# A target effective hole mass among crystals of three elements

The workflow calculates the effective hole mass of 12 crystals of three elements, one at a time. It stops when a result lies within 0.080 mₑ of 0.470 mₑ. The calculations use PBE+D3(BJ) in VASP. The structures used here come from a prior relaxation with r2SCAN.

The following table lists the band gap of each candidate. These values come from earlier calculations.

| candidate | structure | band gap (eV) |
|---|---|---|
| Ca3ZnF8 | Pm-3m | 5.145 |
| Al5AsP4 | Imm2 | 1.427 |
| Ge4Se7S | C2 | 1.745 |
| CsPbBr3 | cubic perovskite | 1.665 |
| Al4Sb3As | R3m | 0.439 |
| Al3AsP2 | P3m1 | 1.370 |
| AlInS3 | Cc | 1.734 |
| Al2AsP | R3m | 1.383 |
| CsPbI3 | cubic perovskite | 1.402 |
| CaZn3F8 | Pm-3m | 3.861 |
| Ga2HgSe4 | I-4 | 0.996 |
| Al4GaP5 | Imm2 | 1.596 |

Among crystals of three elements, a larger band gap mostly goes with a larger effective hole mass. The search uses this to choose the next candidate. The first calculation is for Al4GaP5. The effective hole mass is 0.323 mₑ. This result is too low. The next candidate therefore has a larger band gap. It is Ge4Se7S, with a band gap of 1.745 eV. Its result is 0.499 mₑ. Ge4Se7S gives 0.499 mₑ. This meets the target of 0.470 mₑ. The search took two runs.